This search goes through 10 crystals that contain tellurium to find one with a longitudinal speed of sound of 1.9 km/s, within 0.1 km/s. The longitudinal speed of sound is calculated with PET-MAD-S 1.6+D3(BJ) in UPET, one candidate at a time. Before we start, let's look at the mean nearest-neighbour distance of each candidate, as found in earlier calculations.

```
candidate      structure  mean nearest-neighbour distance (Å)
ZnCd4Te4Se         I-4m2                                2.719
AlCuTe2             P3m1                                2.558
MgTe           rock salt                                2.952
Cs2HgTe2            Pbam                                3.109
Zn3Te2Se           I-4m2                                2.547
Ga2CuAgTe3Se          Pc                                2.505
Ga6Cu2AsP3Te4       Fmm2                                2.440
Mg4HgTe5            Imm2                                2.781
BeTe            wurtzite                                2.435
LiBiTeO6            Imma                                2.014
```

Among crystals that contain tellurium, those with a larger mean nearest-neighbour distance have mostly shown a lower longitudinal speed of sound in earlier results. That rule guides the choice here. First on the list is Ga2CuAgTe3Se, which gives a longitudinal speed of sound of 3.6 km/s. That is too high, so next is a crystal with a larger mean nearest-neighbour distance: MgTe, at 2.952 Å. It gives 4.3 km/s. The result for MgTe moved away from the target, against the rule of thumb. So mean nearest-neighbour distance is not all that counts, and the search continues. Because the result is too high, we choose Cs2HgTe2, whose mean nearest-neighbour distance of 3.109 Å is larger. Its result is 1.9 km/s. Here we have found the crystal we wanted, after three runs.